Finding the pressure that gives KLaO2 (P6_3/mmc) a chosen lattice parameter a

At what pressure does the lattice parameter a of KLaO2 (P6_3/mmc) reach 3.7185 Å, to within 0.0010 Å? We answer this with PBEsol calculations in VASP. Since calculations could be done at 0, 0.5, 1 and 1.5 GPa only, the question must be answered among these values.

The search opens with a run at 0 GPa, which gives 3.7452 Å. The value so far is too high. Since pressure usually shortens the lattice parameters, the next setting to try is 1 GPa, which gives 3.7268 Å. A straight line through the last two runs reaches the target at about 1.45 GPa. The nearest available setting is 1.5 GPa, which gives 3.7179 Å. This lies within the tolerance, so 3.7185 Å counts as reached after three runs in total.